The target is a mean nearest-neighbour distance of 2.311 Å for CoNiSi4 (P4/nmm), within 0.001 Å. The setting to vary is the shear strain between [001] and [100]. Each run uses RPBE in VASP. The available settings are 0, +1.8, +3.6 and +5.4 %, and no others.

The first run is at +5.4 %. It gives 2.304 Å.

The first value was too low, and it came from an end setting. Only one direction is open. The next run uses +3.6 % and gives 2.311 Å.

This is within the tolerance of the target value. We stop here after two runs.